This search uses PBEsol in the unnamed code to calculate the minimum direct gap of 13 crystals that contain gallium, one at a time, until one comes to 1.21 eV within 0.10 eV. Earlier calculations already give the mean nearest-neighbour distance of each candidate:

| candidate | mean nearest-neighbour distance (Å) |
|---|---|
| AlGaO3 (R3) | 1.882 |
| AlGa4P5 (I-4m2) | 2.357 |
| YAlGaInO6 (R3) | 1.967 |
| GaBO3 (R-3c) | 1.503 |
| AlGa4N5 (R3m) | 1.929 |
| Ga2CdTe4 (I-4) | 2.658 |
| GaN (R3m) | 1.947 |
| LuYGa2O6 (Imm2) | 2.009 |
| Ga2AsP (F-43m) | 2.384 |
| Ga3AsP2 (P-4m2) | 2.377 |
| Li3AlGa2Se3S3 (Cm) | 2.512 |
| Ga3AlN4 (Pm) | 1.919 |
| Al5GaN6 (P31m) | 1.895 |

The choice is guided by a trend seen earlier for crystals that contain gallium: those with a larger mean nearest-neighbour distance tend to have a smaller minimum direct gap.

The search opens with AlGa4N5, and the result is 2.00 eV. Above target. Next is LuYGa2O6, chosen for its larger mean nearest-neighbour distance (2.009 Å), and it gives 3.76 eV. The result for LuYGa2O6 moved away from the target, against the rule of thumb, so mean nearest-neighbour distance is not all that counts. The search goes on. As the last result is too high, we move to Ga2CdTe4, whose mean nearest-neighbour distance is larger at 2.658 Å, and obtain 1.13 eV. That is a match, which ends the search after three runs.